# Finding a crystal with a given net spin moment per atom among films with (0001) faces that contain oxygen

Which of 8 films with (0001) faces that contain oxygen has a net spin moment per atom of 0.60 μB, within 0.08 μB? I calculate the net spin moment per atom with PBE in VASP, one candidate at a time.

Earlier calculations provide the mean nearest-neighbour distance for all candidates, as follows.

| candidate | crystal structure | film | mean nearest-neighbour distance (Å) |
|---|---|---|---|
| TiNiO3(0001) | R-3 | 4.6 Å | 1.828 |
| Fe2O3(0001) | R-3c | 8.9 Å | 1.877 |
| Pr2O3(0001) | P-3m1 | 6.0 Å | 2.375 |
| Eu2O3(0001) | P-3m1 | 11.9 Å | 2.344 |
| TiCoO3(0001) | R-3 | 4.7 Å | 1.866 |
| V2O3(0001) | R-3c | 9.6 Å | 1.901 |
| Gd2O3(0001) | P-3m1 | 17.9 Å | 2.326 |
| Mg3Ni2O5(0001) | – | 11 Å, Ni at the surface | 2.034 |

I choose the next candidate using a trend seen earlier for films with (0001) faces that contain oxygen: where the mean nearest-neighbour distance is larger, the net spin moment per atom is mostly larger as well. My first run is for Gd2O3(0001), and the result is 2.80 μB. Too high, so I move to a smaller mean nearest-neighbour distance and pick TiNiO3(0001) (1.828 Å). The result is 0.40 μB. Linear estimate from the last two runs: a mean nearest-neighbour distance of about 1.870 Å. Of those left, TiCoO3(0001) (1.866 Å) is nearest and gives 0.60 μB. With this crystal the search is complete after three runs.